## Finding the strain along [100] under uniaxial stress that sets the minimum direct gap of Ba2Sn3PbO9 (P4/mmm)

Question: at which strain along [100] under uniaxial stress does the minimum direct gap of Ba2Sn3PbO9 (P4/mmm) reach 1.12 eV, within 0.01 eV? We answer this with PBE calculations in VASP. The list of possible settings is fixed: 0, +1, +2 and +3 %. Runs at other settings are not possible.

Starting point: 0 %. This gives 1.25 eV. The opening run used one end of the settings. Its value is above what we want. Only the settings on one side can help now. With +1 %, the result is 1.20 eV. A straight line through the last two points hits the target near +2.6 %. Running at +3 %, the closest setting, gives 1.09 eV. A linear estimate from the last two points puts the target near +2.5 %. We run +2 %, the closest setting. It gives 1.14 eV. None of the available settings hits the target of 1.12 eV. It sits between the results for the adjacent settings +2 % and +3 %. Both are outside the tolerance. Of the two, +2 % is closer, with 1.14 eV. Linear interpolation reaches the target at about +2.4 %.